The question is at which pressure the lattice parameter c of BaSrZr2S6 (P-6m2) equals 6.0682 Å, to within 0.0040 Å. It is answered by PBEsol calculations carried out in VASP 6.6.1. Runs are available only at the following settings: 0, 0.5, 1 and 2 GPa.

At 0 GPa, the calculated value is 6.1390 Å.

As pressure usually shortens the lattice parameters, a value that is too high indicates on which side to continue. The next run uses 1 GPa and yields 6.1015 Å.

From a linear estimate the target lies at about 1.89 GPa. At 2 GPa, the nearest available setting, the value is 6.0659 Å.

The tolerance is met. No further runs are made.